### Finding the strain along [010] under uniaxial stress that gives Sc2AlGaO6 (Cm) a chosen mean nearest-neighbour distance

At which strain along [010] under uniaxial stress does the mean nearest-neighbour distance of Sc2AlGaO6 (Cm) come to 1.9115 Å, within 0.0005 Å? We determine this with PBEsol in the unnamed plane-wave code. Only the settings -3, -2, -1 and 0 % are open to calculation.

Our first run uses -1 % and returns 1.9183 Å. The current result is too high. It is known that stretching a crystal usually moves its atoms apart. The search accordingly steps to -2 %, where the value becomes 1.9153 Å. From a linear estimate through the last two runs, the target lies at about -3.3 %. The closest setting we can use is -3 %, which gives 1.9115 Å. With this value inside the tolerance, no further run is needed.